# Dependence of the lattice parameter a of CsBr (CsCl type) on share of Br replaced by I

Calculations with PBEsol in Quantum ESPRESSO 7.5 serve to find the share of Br replaced by I that brings the lattice parameter a of CsBr (CsCl type) to 4.311 Å, to within 0.010 Å. Calculations are available only at 0, 25, 50, 75 and 100 %, so the answer must be chosen from these settings.

In the first run, at 50 %, the value obtained is 4.386 Å. The value is above the target. As a single point gives no direction, the next run is at 75 %, which yields 4.448 Å.

A linear estimate from the last two results puts the target at about 20 %, so the run is made at 25 %, the closest setting available, and gives 4.317 Å. The result is within the tolerance, which ends the search after three runs.

For reference, the runs described above are listed below in the order of execution.

| share replaced (%) | a (Å) |
|---|---|
| 50 | 4.386 |
| 75 | 4.448 |
| 25 | 4.317 |